The search covers 12 crystals of space group R3, looking for a formation energy of −1.78 eV/atom with a tolerance of 0.09 eV/atom. Each candidate is calculated separately with PBE in VASP.

The search can draw on the mean atomic mass, which is known for every candidate:

| candidate | mean atomic mass (u) |
|---|---|
| Mg5ZnO6 | 23.6 |
| LaLuAl2O6 | 46.4 |
| AlRuBi2O6 | 64.2 |
| Li2TaNbO6 | 38.4 |
| Co3RhSi4 | 49.0 |
| Sc2CrFeO6 | 29.4 |
| CrNiO3 | 31.7 |
| Nb2PbO6 | 54.3 |
| Co8Si3Ge5 | 57.4 |
| GaNi3Cu6Pd4 | 75.2 |
| MnCuGe2O6 | 36.0 |
| Zr6CN3 | 60.1 |

Earlier results show a trend among crystals of space group R3: the mean atomic mass and the formation energy mostly rise together, so a higher mean atomic mass points to a higher formation energy. The candidates are chosen accordingly. The first candidate is MnCuGe2O6, with a formation energy of −1.35 eV/atom. Since the result exceeds the target, the next choice is Sc2CrFeO6, whose mean atomic mass of 29.4 u is lower. It yields −2.56 eV/atom. Joining the last two points by a straight line gives about 33.7 u as the mean atomic mass for the target. Among those left, CrNiO3 at 31.7 u is nearest, with a result of −1.40 eV/atom. The results so far, read with the rule that directed the search, narrow the mean atomic mass of the wanted crystal to the range from 29.4 u to 31.7 u. No candidate not yet computed falls within it, so the search ends here after three runs. The best approach to the target of −1.78 eV/atom was −1.40 eV/atom, obtained for CrNiO3.